### The minimum direct gap of films that contain gallium: finding a match to a target

The task: find which of 13 films that contain gallium reaches a minimum direct gap of 2.209 eV, within 0.050 eV, calculating one candidate at a time with PBEsol in Quantum ESPRESSO 7.5.

For each candidate, the mean nearest-neighbour distance is known from earlier calculations:

\begin{tabular}{lrrr}
\hline
candidate & crystal structure & film & mean nearest-neighbour distance (Å) \\
\hline
Ga5As4P(11-20) & R3m & 7.9 Å & 2.4057 \\
Ga2InAs2P(100) & I-4m2 & 4.0 Å & 2.3880 \\
LiGaO2(11-20) & R-3m & 5.8 Å & 1.9119 \\
AlGaO3(11-20) & R3c & 7.3 Å & 1.8475 \\
GaIn4AsP4(010) & Cm & 8.2 Å & 2.4639 \\
Al5Ga2In3N10(11-20) & – & 8 Å, Ga at the surface & 1.9020 \\
Ga2InAs3(110) & Cmc2\_1 & 8.0 Å & 2.4538 \\
AlGa5N6(10-10) & P31m & 14.3 Å & 1.8990 \\
AlGa2N3(010) & Imm2 & 9.5 Å & 1.8824 \\
GaN(110) & zinc blende & 9.6 Å & 1.9052 \\
ZnGaTlO4(11-20) & R3m & 6.8 Å & 1.9532 \\
GaIn4P5(100) & Imm2 & 4.1 Å & 2.4115 \\
GaInAs2(100) & Pmn2\_1 & 4.2 Å & 2.4573 \\
\hline
\end{tabular}

In earlier results for films that contain gallium, mean nearest-neighbour distance and minimum direct gap mostly move in opposite directions, a larger mean nearest-neighbour distance coming with lower values of minimum direct gap. The next candidate is chosen accordingly.

1. The first result, for Ga2InAs3(110), is 1.296 eV.
2. That is too low, so a crystal with a smaller mean nearest-neighbour distance comes next: ZnGaTlO4(11-20), with 1.9532 Å. It gives 0.707 eV.
3. The result for ZnGaTlO4(11-20) moved away from the target, against the rule of thumb, so the mean nearest-neighbour distance is not all that counts. The search goes on. A crystal with a smaller mean nearest-neighbour distance is needed because the last value is too low. The choice falls on AlGaO3(11-20) (mean nearest-neighbour distance 1.8475 Å), which gives 2.285 eV.
4. The last two results, joined by a straight line, suggest a mean nearest-neighbour distance of about 1.8526 Å. Among the rest, AlGa2N3(010) (1.8824 Å) is nearest. It gives 2.232 eV.

This crystal is the one looked for, found after four runs.